The aim is to find the strain along [0001] under uniaxial stress at which the volume per atom of Al4In3As4P3 (R3m) reaches 24.82 Å³, within 0.02 Å³. Calculations with PET-OMat-S in UPET 0.3.1 are used to answer this. At settings other than -1.6, -0.8, 0, +0.8 and +1.6 %, no runs could be done.

At -1.6 %, the first calculation gives 24.50 Å³. Up to this point the value was too low. It is known that stretching a crystal usually gives it more volume, so the search moved to 0 % and obtained 24.72 Å³. The last two runs give a linear estimate of about +0.73 %. The nearest setting to this is +0.8 %, where the result is 24.83 Å³. The result lies close enough to 24.82 Å³ to count as a match, and the search stopped here.

For reference, the runs above are listed in the table below in the order they were performed.

```
strain (%)  volume per atom (Å³)
-1.6                       24.50
0                          24.72
0.8                        24.83
```